Which of these 11 crystals of two elements has an effective hole mass of 0.8 mₑ, within 0.1 mₑ? We find out by calculating one candidate after another with PBE in VASP. The table lists the band gap of every candidate, taken from earlier calculations.

| candidate | structure | band gap (eV) |
|---|---|---|
| Nb2O5 | Cmmm | 1.536 |
| RbO | Immm | 1.782 |
| Na3Sb | Fm-3m | 0.401 |
| SiO2 | Pbcn | 5.251 |
| BeS | zinc blende | 3.147 |
| Si11Ge | Cm | 0.584 |
| RuAs2 | Pnnm | 0.446 |
| NaH | rock salt | 3.764 |
| GaN | P6_3/mmc | 1.151 |
| MgTe | wurtzite | 2.365 |
| CdSe | zinc blende | 0.488 |

Among crystals of two elements, a larger band gap has mostly gone with a larger effective hole mass in earlier results, so the search uses that. We start with Nb2O5, which gives 2.1 mₑ. Above target. Next is Na3Sb, with a smaller band gap of 0.401 eV. Result: 0.1 mₑ. The last two results, on a straight line, point to a band gap of about 0.798 eV. Si11Ge is closest with 0.584 eV and gives 0.2 mₑ. Since that is too low, we pick a crystal with a larger band gap, namely GaN at 1.151 eV. It gives 0.3 mₑ. After four runs, the search ends without a match. The rule behind the search, together with the results, puts the band gap of the wanted crystal between 1.151 eV and 1.536 eV, and no candidate we have not yet tried lies in that interval. The nearest result was for GaN, with 0.3 mₑ.